## Finding the biaxial strain in the (100) plane that gives HfTiO4 (I-4m2) the wanted volume per atom

Let's find which biaxial strain in the (100) plane brings the volume per atom of HfTiO4 (I-4m2) to 12.69 Å³, within 0.02 Å³. The calculations use PBE in Quantum ESPRESSO. We can only run the calculation at a fixed set of settings, namely -3, -2, -1 and 0 %.

Starting at 0 %, the result is 13.00 Å³. The current value is too high. It is known that stretching a crystal usually gives it more volume. Following that, the next setting is -2 %, with a result of 12.69 Å³. So the result falls within the tolerance, and the search is finished after two runs.